# Which of the crystals that contain zinc has the band gap we want

Out of 15 crystals that contain zinc, which one has a band gap of 1.4 eV, within 0.1 eV? We calculate band gap one candidate at a time with r2SCAN in GPAW 26.7.0. The geometries come from an earlier relaxation with PBEsol.

We already have the mean atomic mass for every candidate, listed below.

| candidate | mean atomic mass (u) |
|---|---|
| LuZnSn (Ima2) | 119.69 |
| Zn2Pb2SeS3 (P3m1) | 90.04 |
| ZnGeSeC (I2_12_12_1) | 57.25 |
| ZnCdHg2Te4 (I-42m) | 136.17 |
| MnZnS2 (R3m) | 46.11 |
| ZnGeN2 (R-3m) | 41.51 |
| ZnCd2Se3 (I-4m2) | 87.85 |
| ZnS (P4_2/mnm) | 48.72 |
| ZnAg2SnS4 (I-4) | 66.01 |
| Zn2PI (R3m) | 72.16 |
| ZnCu2GeS4 (I-4) | 49.17 |
| ZnHgSeS (P3m1) | 94.25 |
| Mg3ZnO4 (Pm-3m) | 25.29 |
| ZnNiSb (half-Heusler) | 81.94 |
| Zn2Co2Ru2SiGe (P-4m2) | 68.94 |

In crystals that contain zinc, the trend from earlier results is that the band gap is mostly smaller where the mean atomic mass is higher. We'll let that guide the choice.

First up is ZnS: 2.9 eV. Since the result is above the target, we pick ZnHgSeS with its higher mean atomic mass of 94.25 u. That gives 0.3 eV. From a straight line through the last two results, the target sits at about 74.99 u in mean atomic mass. Nearest of the remaining candidates is Zn2PI (72.16 u), which gives 1.3 eV. That's within the tolerance of the target, so we have found our crystal.